Which of 11 sheets that contain sulfur has an ionisation energy of 5.28 eV, to within 0.04 eV? Each candidate is calculated in turn with LDA in CP2K 2026.2. All structures used here had previously been relaxed with PBE+D3(BJ).

Previously calculated values of the band gap are as follows for each candidate.

| candidate | form | band gap (eV) |
|---|---|---|
| Ga3SeS2 | 3 layers | 1.27 |
| ZnGa2S4 | 2 layers | 0.81 |
| MoS2 | single layer | 1.81 |
| Ga2In2TeS3 | single layer | 1.00 |
| As2S3 | 2 layers | 1.79 |
| BiSbTe2S | single layer | 0.80 |
| GaS | single layer | 2.18 |
| SiSn3S8 | 2 layers | 1.04 |
| Bi2Sb2Te3S3 | 2 layers | 0.39 |
| Sb4Te3S3 | 2 layers | 0.28 |
| Sc2Sb2Te3S3 | 2 layers | 0.71 |

In earlier results for sheets that contain sulfur, those with a larger band gap have mostly had a higher ionisation energy. This trend, which holds for sheets that contain sulfur, is used to guide the choice. First, Sb4Te3S3 is calculated: 5.12 eV. As the result is too low, the search moves to a larger band gap, choosing Bi2Sb2Te3S3 (0.39 eV). This gives 5.27 eV. This crystal is therefore the one that was looked for, and no further candidates need checking.